The aim is to find, among 10 films that contain germanium, one with an ionisation energy of 6.94 eV, within 0.10 eV. We calculate the ionisation energy for one candidate at a time with PBE+D3(BJ) in VASP. The crystal structures were relaxed with PBEsol before these calculations.

Earlier calculations give the band gap of each candidate, listed below.

```
candidate       crystal structure    film  band gap (eV)
CaGe2(11-20)               P6_3mc   8.0 Å            0.4
CdGeAs2(110)                I-42d   8.4 Å            0.6
GeO2(110)                  C222_1  13.2 Å            0.7
Al2SiGeO7(010)                 Cm   3.9 Å            1.2
GeSnO4(001)                P2_1/c   7.4 Å            0.9
BeGeAs2(11-20)                R3m   7.6 Å            0.2
Si2GeC(100)                Pmn2_1   8.5 Å            0.3
SiGeO4(100)                  Cmmm  12.1 Å            2.9
SiGeAs2O(010)                  Cc  12.7 Å            0.9
SiGeN2O(100)                 P2_1   4.8 Å            2.7
```

The choice is guided by earlier results for films that contain germanium, where the ionisation energy is mostly higher when the band gap is larger.

1. First up is CdGeAs2(110). Its ionisation energy comes out at 4.93 eV.
2. The result is below the target, so the next candidate should have a larger band gap. SiGeN2O(100), with 2.7 eV, comes out at 6.89 eV.

This crystal is the one we were after, and the search ends.